**Tuning the minimum direct gap of SnSeS (P3m1) by adjusting the number of layers**

Calculations with PBE+D3, run in CP2K, are used to find the number of layers that brings the minimum direct gap of SnSeS (P3m1) to 1.08 eV, allowing 0.02 eV either way. Only certain settings are open to the calculations here, namely 1, 2, 3 and 4 layers.

The opening run is made at 4 layers and returns 1.02 eV.

The search began at an extreme setting, and the result came out too low. That leaves settings on one side only. Trying 3 layers next gives 1.08 eV. Close enough to the target of 1.08 eV, that result ends the search.